HfO2 (P4_2/nmc): adjusting biaxial strain in the (001) plane to reach a set maximum zone-centre phonon frequency without LO shift

At what biaxial strain in the (001) plane does HfO2 (P4_2/nmc) have a maximum zone-centre phonon frequency without LO shift of 673.7 cm⁻¹, within 2.0 cm⁻¹? PBEsol runs in VASP are used to find out. Runs are possible only at 0, +1.5, +3 and +4.5 %.

A first calculation at +4.5 % returns 635.1 cm⁻¹. Already at an end of the range, the first run gave a value that is too low. That leaves settings on one side only. Next is +1.5 %, which gives 654.5 cm⁻¹.

That step moved toward the target, not far enough. A run at 0 % yields 674.0 cm⁻¹. Close enough to 673.7 cm⁻¹. The search stops after three runs.